## Target strain normal to the plane of CoCuGe2 (Pmn2_1) and the corresponding biaxial strain in the (100) plane

We require the biaxial strain in the (100) plane that brings the strain normal to the plane of CoCuGe2 (Pmn2_1) to 1.421 % (tolerance 0.100 %). Runs were made with the unnamed plane-wave code at the PBEsol level. Only the settings -1, -0.5, +0.5 and +1 % are available for calculation.

We began at +1 %, which gives -1.338 %. The result stands too low, and a crystal that is stretched in a plane usually gets thinner across it. On that basis -0.5 % is chosen next and gives 0.675 %. The last two runs, joined by a straight line, point to about -1.06 %. The run at -1 %, the nearest available, gives 1.362 %. The result is within tolerance of the target of 1.421 %, and the search closes here.